# Biaxial strain in the (110) plane as a handle on the mean nearest-neighbour distance of AlGa2As3 (P-4m2)

We look for the biaxial strain in the (110) plane at which AlGa2As3 (P-4m2) has a mean nearest-neighbour distance of 2.473 Å, within 0.002 Å, using PBEsol in GPAW 26.7.0. We can run the calculations at 0, +1.5, +3 and +4.5 %, and at no other settings.

Our first run is at 0 %. It yields 2.461 Å.

Our value is too low. It is known that stretching a crystal usually moves its atoms apart. Following that, we try +1.5 % and obtain 2.474 Å.

The result lies within the tolerance, and the search is done after two runs.